## Target elastic constant C44 among crystals of space group I-42d that contain tellurium

The task is to find, among 12 crystals of space group I-42d that contain tellurium, a crystal with an elastic constant C44 of 10.6 GPa, within 1.0 GPa. Candidates are calculated one at a time with PBEsol in the unnamed code.

Values of formation energy for all candidates are available from previous calculations:

```
candidate  formation energy (eV/atom)
GaCuTe2                       -0.2356
LiInTe2                       -0.5794
MgHgTe2                       -0.4727
AlCuTe2                       -0.2909
ScCuTe2                       -0.5583
AgInTe2                       -0.2207
AlAuTe2                       -0.2326
InCuTe2                       -0.2200
Zn2TeSe                       -0.5233
NaAlTe2                       -0.6290
Ga2GeTe                       -0.1599
TlCuTe2                       -0.0748
```

In earlier results for crystals of space group I-42d that contain tellurium, the elastic constant C44 is mostly higher when the formation energy is higher. This relation is used to select the next candidate.

The first candidate is AgInTe2, with a calculated elastic constant C44 of 20.2 GPa.

Since the value exceeds the target, a crystal with a lower formation energy is chosen next. This is AlCuTe2, at -0.2909 eV/atom, which gives 34.5 GPa.

Contrary to expectation, AlCuTe2 gave a result further from the target, so the formation energy is not the sole determinant. The search proceeds. Since the value exceeds the target, a crystal with a lower formation energy is chosen next. This is NaAlTe2, at -0.6290 eV/atom, which gives 11.0 GPa.

This lies inside the tolerance, which identifies this crystal as the one sought.